Finding the right biaxial strain in the (001) plane for a target band gap of In3As2P (Imm2)

At what biaxial strain in the (001) plane is the band gap of In3As2P (Imm2) equal to 0.65 eV, within 0.02 eV? We settle this with HSE06 calculations in VASP 6.6.1. The structures used here had already been relaxed with r2SCAN. Calculations can be done at -1.6, -0.8, 0, +0.8 and +1.6 % and at no other settings.

A first run at 0 % comes out at 0.69 eV. Too high so far. A second run at +1.6 %, to learn the direction, gives 0.50 eV. Since 0 % and +1.6 % bracket the target, the next run is at +0.8 %, between them, and gives 0.60 eV. The results for the neighbouring settings 0 % and +0.8 % bracket 0.65 eV, but both fall outside the tolerance. The nearest is 0 %, at 0.69 eV. If we interpolate in a straight line, the target sits at about +0.36 %.